Search for the strain along [0001] under uniaxial stress that yields a target minimum direct gap in Ba3MgNb2O9 (P-3m1)

A target minimum direct gap of 2.87 eV for Ba3MgNb2O9 (P-3m1), within 0.01 eV, is approached by varying the strain along [0001] under uniaxial stress, with each run computed using LDA in SIESTA. Structural relaxation was performed separately, using r2SCAN, before the properties were computed. The search was confined to the discrete settings -3.6, -2.4, -1.2 and 0 %.

The first run, at 0 %, gives 2.91 eV. The value from the first run at an extreme setting was found to be too high, which left settings on one side only. -1.2 % was taken next and gave 2.88 eV. This result is within the tolerance, so the search was concluded.